### Screening of crystals that contain indium for a target mean nearest-neighbour distance

Among 9 crystals that contain indium, a crystal with a mean nearest-neighbour distance of 2.22 Å within 0.02 Å is sought. The candidates are calculated one after another with PBE in the unnamed plane-wave code. The mean atomic mass is already known for each candidate and is listed in the following table.

```
candidate,structure,mean atomic mass (u)
Sc3InB,Pm-3m,52
ScInO3,R-3c,42
In6CoCu2Au3,P2/m,122
In4SbN3,P3m1,78
GaIn3Sb4,Cm,113
In3SbAsP,Cmc2_1,95
Ga3InSb4,Cm,101
LiInTe2,R3m,94
AlInBiP,P3m1,95
```

For crystals that contain indium, it is known from earlier results that the mean nearest-neighbour distance is mostly larger where the mean atomic mass is higher. This relation served as a guide in the search. Calculation of In3SbAsP as the first candidate yields 2.73 Å. To lower the result, a crystal with a lower mean atomic mass is selected: ScInO3 (42 u). Its calculation yields 2.07 Å. The last two results, joined by a straight line, indicate a mean atomic mass of approximately 54 u. The candidate closest to this, Sc3InB (52 u), gives 2.54 Å. No further crystal was identified. From the results obtained so far and the rule used to guide the search, the desired crystal is expected to have a mean atomic mass between 42 u and 52 u, yet none of the remaining candidates falls in this interval. The closest value was found for ScInO3, at 2.07 Å.